Among 10 crystals of space group Imm2, I searched for one with a minimum optical phonon frequency of 131.28 cm⁻¹, within 4.00 cm⁻¹. The calculations used PBEsol in GPAW, one candidate per run.

The volume per atom of every candidate is already known from earlier calculations. I have listed them below.

```
candidate	volume per atom (Å³)
Al3Sb2As	26.92
AgNO2	13.43
GaIn2Sb3	32.27
Ga3Sb2As	26.64
In3Sb2As	32.09
Al5As4P	22.45
TaNbAsP	16.29
NaNO2	13.27
Si3Ge	20.74
SiGe	21.44
```

Earlier results for crystals of space group Imm2 show that those with a larger volume per atom mostly have a lower minimum optical phonon frequency. I used that to choose among the candidates. Si3Ge came first. Its minimum optical phonon frequency is 70.74 cm⁻¹. Too low, so I picked AgNO2, whose volume per atom is smaller at 13.43 Å³. Its result is 52.78 cm⁻¹. The rule of thumb doesn't hold for AgNO2. Its result moved away from the target, so volume per atom is not the whole story. As the value is too low, the search moved to a smaller volume per atom, choosing NaNO2 (13.27 Å³). The calculation gave 128.66 cm⁻¹. That matches the target of 131.28 cm⁻¹. The search ends with this crystal, after three runs.